For FeNi2Pt (P-6m2), the question is at which strain along [1-100] under uniaxial stress the uniaxial stress reaches -3.34 GPa, within 0.60 GPa. Calculations with PBE in Quantum ESPRESSO answer it one run at a time. The calculations can only be carried out at a fixed set of settings, namely -2.4, -1.2, +1.2 and +2.4 %.

The search opens at -2.4 %, with a result of -6.94 GPa.

It is known that more stretching needs more tensile stress. Because the result obtained so far is too low, the next run uses -1.2 %, and it yields -3.49 GPa. This is close enough to the target of -3.34 GPa, so the search stops after two runs.